For Ba2NbBiO6 (Pmm2), we look for the strain along [001] under uniaxial stress at which the volume per atom comes to 17.43 Å³, allowing 0.01 Å³ either way. We use PET-MAD-S 1.6 in UPET for each calculation. Only the settings -2, -1, 0, +1 and +2 % can be used for the runs, so we have to pick from this list.

The calculation at 0 % comes first and gives 17.52 Å³. The value so far is too high. Since stretching a crystal usually gives it more volume, the next run uses -2 %, and it gives 17.43 Å³. We have hit the target of 17.43 Å³ closely enough, so no more runs are needed. In total the search took two runs.